We want to know the share of Sc replaced by Y for which the band gap of CuScO2 (R-3m) comes to 2.74 eV within 0.02 eV. Calculations with r2SCAN, carried out in the unnamed code, will tell us. The calculations in this exercise can only be run at the following settings: 0, 33.3, 66.7 and 100 %.

The first calculation, at 100 %, yields 2.92 eV. Since the first run already sat at an end of the range and came out too high, the search can only move the other way. 33.3 % gives 2.59 eV. The linear estimate based on the last two runs is about 64 %. Since 66.7 % is the nearest setting we have, we run there and find 2.74 eV. This result is within the tolerance, which completes the search.

For reference, all of these runs are collected in the following table in the order they were made.

```
share replaced (%)  band gap (eV)
100                          2.92
33.3                         2.59
66.7                         2.74
```